# Y3Ti3Al2C2 (P4mm): biaxial strain in the (100) plane required for a given density of states near the Fermi level

Task: find the biaxial strain in the (100) plane that brings the density of states near the Fermi level of Y3Ti3Al2C2 (P4mm) to 0.823 states/eV per atom (tolerance 0.006 states/eV per atom). Method: PBE, program: VASP. The set of settings for which results can be obtained is limited to 0, +1.5, +3 and +4.5 %.

Starting at 0 % gives 0.710 states/eV per atom. The first run used a setting at one end of the range, and its value was too low. Only settings on one side remain, so the next run uses +3 %. It gives 0.763 states/eV per atom.

Since the last step fell short, +4.5 % is tried next. The result is 0.825 states/eV per atom. The tolerance is met, so no further run is needed.